Search for the pressure that gives BP (wurtzite) the wanted mean nearest-neighbour distance

Here the question is at what pressure the mean nearest-neighbour distance of BP (wurtzite) comes to 1.9427 Å within 0.0010 Å, and it is answered by PBEsol calculations run in GPAW. At 0, 1.5, 3 and 6 GPa, and at no other setting, runs could be performed.

Starting at 0 GPa, the calculation yields 1.9531 Å. So far the result is too high, and pressure usually brings the atoms closer together. The search therefore moves to 3 GPa, where the value is 1.9422 Å.

That is close enough to 1.9427 Å, and the search concludes after two runs. Between the runs, interpolation gives about 2.86 GPa as the setting for exactly 1.9427 Å.